### Finding the biaxial strain in the (001) plane at which CsRbNaYCl6 (F-43m) reaches a given density

At which biaxial strain in the (001) plane does the density of CsRbNaYCl6 (F-43m) reach 3.02 g/cm³, within 0.01 g/cm³? Calculations with PBEsol in VASP 6.6.1 answer this. We can run at -2.4, -1.6, -0.8 and 0 % and at no other setting.

Starting at −2.4 %, we obtain 3.14 g/cm³. −1.6 % is run next, because the value is too high and stretching a crystal usually lowers its density. It gives 3.10 g/cm³.

A linear estimate from the last two runs puts the target at about 0.00 %, so we run the closest setting, 0 %, and get 3.02 g/cm³. That is within tolerance, so no further run is needed. The search took three runs.

The runs described above, in sequence:

```
strain (%)  density (g/cm³)
−2.4                   3.14
−1.6                   3.10
0                      3.02
```